For Mn2AlGaGe2 (P4mm), we search for the biaxial strain in the (110) plane that yields a maximum atomic spin moment of 1.68 μB within 0.01 μB, running PBEsol calculations in GPAW 26.7.0. We restrict the runs to -2.4, -1.6, -0.8 and 0 %, and no intermediate settings are computed.

We begin at 0 % and obtain 1.72 μB. With the first run at the edge of the range and its value too high, every remaining candidate lies on one side. The search turns to −0.8 % and obtains 1.68 μB. This meets the target of 1.68 μB within the tolerance, so no further runs are needed.